The task is to find the share of Hf replaced by Nb at which HfC (rock salt) has an entropy at 298 K of 19.44 J/(K·mol of atoms), within 0.10 J/(K·mol of atoms). I use PBEsol in Quantum ESPRESSO 7.5 for the calculations. Runs are available at 0, 25, 50, 75 and 100 % and at no other setting.

The first calculation is at 75 %. It gives 17.46 J/(K·mol of atoms). This is too low, and one run does not tell me which way to go. So I make a second run at 50 %, which gives 18.32 J/(K·mol of atoms). By a straight line through the two most recent points, the target lies at about 17 %. At 25 %, the closest setting I can use, I get 19.18 J/(K·mol of atoms). I moved in the right direction but fell short, so the next run is at 0 %, further on. It gives 19.43 J/(K·mol of atoms). This is within the tolerance of the target, so I stop here after four runs.